**Target density in crystals of 5 elements**

The question is which of 10 crystals of 5 elements has a density of 5.5 g/cm³, within 0.1 g/cm³. The density is calculated with PBEsol in VASP 6.6.1, one candidate after the other. Candidates and their known mean atomic mass:

| candidate | mean atomic mass (u) |
|---|---|
| Cu4BiAsP2S4 (Pm) | 60.69 |
| AlGaIn4Sb4As2 (Cm) | 99.41 |
| CaScBiTe2Se2 (P2/m) | 101.02 |
| Zn6Cd2TeSeS6 (Pm) | 63.50 |
| ZnCdSnPbAs4 (I-4) | 100.42 |
| ZnCuAgSiS4 (I-4) | 49.14 |
| SrCaGa2H2F8 (I4/mmm) | 30.08 |
| CdAu2PbTeS3 (Cm) | 117.17 |
| BaSrHf2Au4Bi4 (R3m) | 183.81 |
| ZnBeGaCuS4 (I-4) | 41.99 |

In earlier results for crystals of 5 elements, the mean atomic mass and the density mostly rise together. A higher mean atomic mass points to a higher density. This guides the search.

First candidate: BaSrHf2Au4Bi4. Result: 10.9 g/cm³. Above the target, so we move to a lower mean atomic mass. Zn6Cd2TeSeS6 has 63.50 u and gives 4.8 g/cm³. This falls short. The next candidate, ZnCdSnPbAs4, has a higher mean atomic mass of 100.42 u. Its result is 6.1 g/cm³. A straight line through the last two results puts the target at a mean atomic mass of about 83.38 u. Among those left, AlGaIn4Sb4As2 comes nearest (99.41 u). It gives 5.4 g/cm³. This crystal meets the target of 5.5 g/cm³. The search ends here.